A search over the biaxial strain in the (0001) plane for the density of states near the Fermi level of V2Se3S (P3m1)

The aim of this search is to find the biaxial strain in the (0001) plane at which the density of states near the Fermi level of V2Se3S (P3m1) reaches 0.472 states/eV per atom, within 0.004 states/eV per atom. The question is answered with PBE calculations in FLEUR. The crystal structures used here had been relaxed beforehand with PBE+D3(BJ). For this question, the available settings are -2, -1, 0, +1 and +2 %. Runs at any setting in between cannot be made.

As a starting point, a run at 0 % yields 0.416 states/eV per atom. With the value below the target and only one run available, it is not clear in which direction to proceed, so the setting is tried at −1 % as well. This gives 0.441 states/eV per atom.

A straight line through the last two results reaches the target at about −2.2 %. The nearest available setting is −2 %, which gives 0.475 states/eV per atom. The value now agrees with the target of 0.472 states/eV per atom within the tolerance, and the search is complete after three runs.